The search covers 14 single layers. The goal is a work function of 4.432 eV within 0.060 eV, calculated for each candidate in turn with PBE+D3(BJ) in the unnamed plane-wave code.

The table below lists the mean nearest-neighbour distance of each candidate, taken from earlier calculations.

\begin{tabular}{lr}
\hline
candidate & mean nearest-neighbour distance (Å) \\
\hline
ReMoSe4 & 2.52 \\
AlPd5I2 & 2.70 \\
HfTiSe2S2 & 2.50 \\
CuBr2 & 2.41 \\
HfTaSe4 & 2.62 \\
ZrHfTaSe6 & 2.63 \\
NbWS4 & 2.42 \\
Ni2CuI6 & 2.70 \\
NbW2Se2S4 & 2.45 \\
ReWSe4 & 2.52 \\
WMoTe4 & 2.74 \\
TaSeS & 2.50 \\
Zr2HfTaS8 & 2.50 \\
MoTeSe & 2.61 \\
\hline
\end{tabular}

The choice follows a trend from earlier results for single layers. Where the mean nearest-neighbour distance is larger, the work function is mostly smaller.

The first candidate is MoTeSe, and its work function comes out as 4.611 eV.

Too high, so you choose ZrHfTaSe6, whose mean nearest-neighbour distance is larger at 2.63 Å. The calculation gives 4.929 eV.

The result for ZrHfTaSe6 moves away from the target, against the rule of thumb, so the mean nearest-neighbour distance is not all that counts. The search continues. Since the value exceeds the target, WMoTe4 comes next, with a larger mean nearest-neighbour distance of 2.74 Å. It gives 4.412 eV.

The value is close enough to 4.432 eV, so this crystal is the answer.